The question here is which of 9 crystals that contain chlorine has a band gap of 7.78 eV, within 0.20 eV. We calculate the band gap for one candidate at a time, using HSE06 in PySCF 2.15.1. The crystal structures had been relaxed with LDA before these calculations.

For every candidate we already know the mean atomic mass, as listed below.

```
candidate	structure	mean atomic mass (u)
CaTlCl3	cubic perovskite	70
PbClF	half-Heusler	87
SrClF	half-Heusler	47
CuSbCl4	P2/m	55
RbCaCl3	cubic perovskite	46
K2ICl	C2/m	60
CsPbBr2Cl	P4/mmm	107
CsCaCl3	cubic perovskite	56
K4I2BrCl	Cm	66
```

In crystals that contain chlorine, as earlier results show, the band gap mostly decreases as the mean atomic mass becomes higher. This served as our guide in the search.

For PbClF, the first candidate, the calculated band gap is 4.74 eV. The result is below the target. We therefore pick K2ICl, whose mean atomic mass is lower at 60 u, and obtain 5.14 eV. To bring the value up, we take SrClF, which has a lower mean atomic mass (47 u). This gives 7.81 eV. That is within tolerance: SrClF gives 7.81 eV, against a target of 7.78 eV.